Matching a wanted minimum direct gap among crystals of space group I-42m

The task: find among 14 crystals of space group I-42m one whose minimum direct gap is 3.09 eV, within 0.20 eV. I worked through the candidates one at a time with r2SCAN in the unnamed code. Here is the formation energy of each candidate, as found in earlier calculations.

```
candidate	formation energy (eV/atom)
AlAgHg2Te4	-0.32
Na3VO4	-2.32
Ga4GeSb2Se	-0.27
ZrHf2SnO8	-3.24
KGe2BiO6	-1.57
LaYAl2O6	-3.60
Zn2AlCuS4	-0.99
ZnAu2SiS4	-0.41
Li2CdSiTe4	-0.63
LaAl2BiO6	-2.92
GaCu2BS4	-0.56
Cu2HgSiSe4	-0.35
Mg2ZnCdSe4	-1.13
LaScAl2O6	-3.48
```

Among crystals of space group I-42m, earlier results suggest that a higher formation energy mostly goes with a smaller minimum direct gap. That gave me a way to choose.

1. The search opens with Cu2HgSiSe4, whose minimum direct gap turns out to be 0.23 eV.
2. Since the value is too low, I chose LaAl2BiO6, with a formation energy of -2.92 eV/atom, which is lower. The result is 3.15 eV.

This is the crystal I was looking for, and the search ends after two runs.